Control of electron affinity in MgSnP2S6 (single layer) by biaxial strain in its plane

Using r2SCAN in VASP, runs at several settings of the biaxial strain in its plane are made until the electron affinity of MgSnP2S6 (single layer) lies within 0.01 eV of 3.63 eV. Calculations are available only at -1.6, -0.8, 0, +0.8 and +1.6 %.

A first calculation at 0 % gives 3.71 eV. This lies above the target, and the direction is not yet known. The second run, at +0.8 %, gives 3.76 eV. A linear estimate from the last two runs places the target near -1.28 %. The closest setting that can be run is -1.6 %, and it gives 3.63 eV. This meets the target of 3.63 eV within the tolerance, and no further runs are needed.